At which biaxial strain in the (110) plane does the mean nearest-neighbour distance of OsO2 (rutile) come to 1.9335 Å, within 0.0020 Å? To answer this, PBEsol calculations are run in the unnamed plane-wave code at several settings. Calculations are possible at -4.5, -3, -1.5 and 0 %. Settings in between these values are not covered.

A first run is made at 0 %. It gives 1.9452 Å.

A result that is too high can be corrected with a known relation, namely that stretching a crystal usually moves its atoms apart. Following it, the search continues at -1.5 %, which gives 1.9323 Å.

This value matches 1.9335 Å within the tolerance, which ends the search.

From an interpolation between the calculated runs, the value of exactly 1.9335 Å corresponds to about -1.36 %.